Among 11 crystals that contain oxygen, we looked for one with a band gap of 1.35 eV, within 0.10 eV. The band gap was calculated with PBEsol in CP2K 2026.2, candidate by candidate.

Earlier work had computed the formation energy for all candidates. The values follow.

```json
[
  {"candidate": "BaSrHfTiO6", "structure": "P4_2/mmc", "formation energy (eV/atom)": -3.37},
  {"candidate": "InAuO2", "structure": "R-3m", "formation energy (eV/atom)": -0.97},
  {"candidate": "La2Y2O", "structure": "P4/mmm", "formation energy (eV/atom)": -1.13},
  {"candidate": "Li2TaNbO6", "structure": "C2/m", "formation energy (eV/atom)": -2.68},
  {"candidate": "ScInO3", "structure": "R-3", "formation energy (eV/atom)": -2.52},
  {"candidate": "ZnWO3", "structure": "R-3c", "formation energy (eV/atom)": -1.60},
  {"candidate": "LaTaO4", "structure": "P2/c", "formation energy (eV/atom)": -3.33},
  {"candidate": "TaBiO4", "structure": "Cmcm", "formation energy (eV/atom)": -2.35},
  {"candidate": "Ca2GeO4", "structure": "P6_3mc", "formation energy (eV/atom)": -2.29},
  {"candidate": "CaTaNO2", "structure": "P4/mmm", "formation energy (eV/atom)": -2.49},
  {"candidate": "Li3Ag5O4", "structure": "C2/m", "formation energy (eV/atom)": -0.70}
]
```

We relied on a trend seen in crystals that contain oxygen. Where the formation energy was higher, the band gap was mostly smaller. The next candidate was picked on that basis.

We started with LaTaO4. It gave 3.94 eV. That was too high. So a crystal with a higher formation energy came next: ZnWO3, with -1.60 eV/atom. It gave 0.00 eV. The linear estimate gave a formation energy of about -2.19 eV/atom. Ca2GeO4, at -2.29 eV/atom, was the nearest candidate left. Its result was 2.69 eV. The search ended without a match. The results so far and the search rule put the wanted formation energy between -2.29 eV/atom and -1.60 eV/atom. No untried candidate lay in that range. The closest result was that of Ca2GeO4, at 2.69 eV.